# Searching crystals that contain niobium for a given formation energy

Exercise: which of 10 crystals that contain niobium has a formation energy of -0.55 eV/atom, within 0.08 eV/atom? The formation energy is calculated with MACE-MPA-0 in MACE 0.3.16, one candidate at a time.

Below, mean nearest-neighbour distance for each candidate, taken from earlier calculations.

```
candidate           mean nearest-neighbour distance (Å)
Ta3Nb3C2S4 (P-3m1)                                2.371
NbAs2 (C2/m)                                      2.612
Nb4CrN5 (P-6m2)                                   2.200
Nb2AsP (Imm2)                                     2.549
Sr2NbBiTe6 (P-3m1)                                3.008
TaNbWC3 (P3m1)                                    2.207
Sr2NbBiO6 (Amm2)                                  2.054
TaNb2Co8Ni (Pmm2)                                 2.567
TaNbAg2O6 (P4/m)                                  2.124
Ca2NbRuO6 (P4/mmm)                                2.117
```

Use the trend found earlier for crystals that contain niobium: a larger mean nearest-neighbour distance mostly means a higher formation energy. We start with Nb2AsP: -0.81 eV/atom. This is too low, so a crystal with a larger mean nearest-neighbour distance comes next: NbAs2, with a mean nearest-neighbour distance of 2.612 Å. It gives -0.55 eV/atom. This is the crystal sought, found after two runs.